# Matching a required change in volume per atom within a set of point defects in crystals that contain iridium

Target: a change in volume per atom of -0.396 %, within 0.070 %, among 8 point defects in crystals that contain iridium. Each candidate is calculated with r2SCAN+SOC in the unnamed plane-wave code, one after the other. For each candidate, the distance to the site's neighbours is already known from earlier calculations:

| candidate | crystal structure | defect | mean distance to neighbours (Å) |
|---|---|---|---|
| IrO2 | rutile | 25% Se | 2.018 |
| NiPd2IrGe2 | P4/nmm | 25% In | 2.659 |
| Ir3S8 | R-3 | Cl-doped, cell of 33 atoms | 2.503 |
| VIr | P4/mmm | W-doped, cell of 32 atoms | 2.704 |
| BaGa6Ir | P4/mmm | K-doped, cell of 32 atoms | 3.447 |
| NbIr | P4/mmm | Ta-doped, cell of 32 atoms | 2.826 |
| VIr3 | Cu3Au type | W-doped, cell of 32 atoms | 2.711 |
| Ir | fcc | As-doped, cell of 36 atoms | 2.739 |

Earlier results for point defects in crystals that contain iridium show that those with a larger distance to the site's neighbours mostly have a smaller change in volume per atom. The search uses this to choose the next candidate. Calculation of As-doped Ir comes first and gives 0.286 %. The result is too high, so the next candidate has a larger distance to the site's neighbours: Ta-doped NbIr, with 2.826 Å. It gives 0.020 %. Since the value is above the target, a crystal with a larger distance to the site's neighbours is chosen next. This is K-doped BaGa6Ir, at 3.447 Å, and it gives -0.420 %. With this value inside the tolerance, the crystal is the one sought, and the workflow finishes after three runs.